### The elastic constant C12 of crystals of space group R3m that contain sulfur: a targeted screening

The task is to find, among 11 crystals of space group R3m that contain sulfur, a crystal with an elastic constant C12 of 18.77 GPa to within 2.00 GPa. Each candidate is calculated in turn with PET-OMat-S+D3(BJ) in UPET 0.3.1.

For each candidate, the volume per atom has already been calculated, and these values are collected in the following table.

```
candidate   volume per atom (Å³)
Mo2TeSeS2                  19.41
Sc4CdAs4S                  27.21
Al4TeSe2S                  24.98
ScSbTe2S                   27.26
InS                        26.16
ZnBe3Te2S2                 19.15
Sb2Te2S                    29.01
Zn2HgS3                    21.45
Cd4HgS5                    25.34
SbAsTe2S                   26.66
K4PbCS                     34.92
```

Earlier results for crystals of space group R3m that contain sulfur show that those with a larger volume per atom mostly have a lower elastic constant C12, and this guided the choice of candidates.

The first calculation, for K4PbCS, yields 12.52 GPa. The value falls short of the target, so the next candidate has a smaller volume per atom. This is Sb2Te2S, with 29.01 Å³, and it gives -1.20 GPa. The result for Sb2Te2S runs against the rule of thumb and away from the target, indicating that the volume per atom does not fully determine it. The search proceeds. With the result too low, the search moves to Al4TeSe2S, whose volume per atom of 24.98 Å³ is smaller, and obtains 20.28 GPa. Its value matches the target of 18.77 GPa within the tolerance, so this crystal is the one the search was looking for.